Aim: find the thickness of a film with (110) faces at which the band gap of HgS (zinc blende) reaches 2.070 eV, within 0.050 eV. Calculations with HSE06 in VASP 6.6.1 answer this. The crystal structures were relaxed beforehand with r2SCAN, a different method. The choice of setting is limited to 4.2, 8.3, 12.5 and 16.7 Å.

Start at 12.5 Å. The run gives 1.248 eV. This is too low. The direction is not yet known, so a second run is made at 16.7 Å. It gives 1.040 eV.

The value moved away from the target. So the next run goes the other way, to 4.2 Å. It gives 2.075 eV. The result is close enough to the target. No further run is needed.

Below is the full list of runs, in the order they were carried out.

| thickness (Å) | band gap (eV) |
|---|---|
| 12.5 | 1.248 |
| 16.7 | 1.040 |
| 4.2 | 2.075 |